## Selection of a crystal from sheets that contain chlorine for a set minimum direct gap

The aim was to find which of 13 sheets that contain chlorine had a minimum direct gap of 1.2 eV, within 0.2 eV. The minimum direct gap was calculated with PBE+D3(BJ) in the unnamed plane-wave code for one candidate at a time. Values of the mean nearest-neighbour distance for each candidate were available from earlier calculations and are listed in the following table.

```
candidate,form,mean nearest-neighbour distance (Å)
Ti2BrN2Cl,2 layers,2.17
TiAsCl,2 layers,2.50
AlCl3,3 layers,2.33
LuTlAsCl,single layer,2.82
Cu2WP2Cl2,single layer,2.27
PdPtCl4,2 layers,2.31
LuYCl6,2 layers,2.60
MgCdCl4,single layer,2.55
CdCl2,4 layers,2.65
GaTeCl,2 layers,2.35
Zr2TiSnN4Cl4,3 layers,2.20
MgCl2,"parallel, Cl over Cl",2.51
Ti4BrN4Cl3,2 layers,2.16
```

For sheets that contain chlorine, previous results indicated that the mean nearest-neighbour distance and the minimum direct gap mostly rose together, those with a larger mean nearest-neighbour distance having a larger minimum direct gap. This informed the selection. The first calculation, for Ti2BrN2Cl, yielded 0.2 eV. As the value fell short of the target, the next candidate was Cu2WP2Cl2, whose mean nearest-neighbour distance was larger at 2.27 Å. The result was 0.8 eV. By a linear estimate from the two latest results, the target corresponds to a mean nearest-neighbour distance of about 2.34 Å. The closest remaining candidate, AlCl3 at 2.33 Å, yielded 5.3 eV. A straight line through the last two results put the target at a mean nearest-neighbour distance of about 2.28 Å. Of the candidates left, PdPtCl4 came nearest, at 2.31 Å, and it gave 1.1 eV. This crystal satisfied the requirement of 1.2 eV, and the search closed after four runs.